At what biaxial strain in the (0001) plane does the minimum direct gap of MgSnTeS (R3m) reach 1.40 eV, within 0.01 eV? This is determined by calculations with HSE06@PBE in GPAW 26.7.0. The crystal structures had been relaxed beforehand with a different method, r2SCAN+rVV10. The available settings are limited to -1.5, -1, -0.5 and 0 %, and no runs can be made at other values.

The search begins at 0 %, with a result of 1.20 eV.

Since the first run was made at an extreme setting and returned a value that was too low, the search can continue in one direction only. The next run used -0.5 % and gave 1.27 eV.

A linear estimate through the two latest runs gives about -1.43 %. The run at the nearest setting, -1.5 %, yields 1.39 eV.

This value meets the tolerance, and no further runs are needed.